# Finding the pressure that gives Ca4CI4 (I4/mmm) a chosen density

The aim is to find the pressure at which Ca4CI4 (I4/mmm) has a density of 4.64 g/cm³, within 0.02 g/cm³. The runs use SevenNet-0 in SevenNet. Runs can be made at 0, 1.5, 3 and 4.5 GPa only.

The search starts at 0 GPa. This gives 4.25 g/cm³.

So far the value was too low. The search moved to 3 GPa because pressure raises the density. This run gave 4.53 g/cm³.

A straight line through the last two runs reaches the target at about 4.2 GPa. The nearest available setting is 4.5 GPa. It gives 4.65 g/cm³.

This is close enough to the target. The search took three runs in all.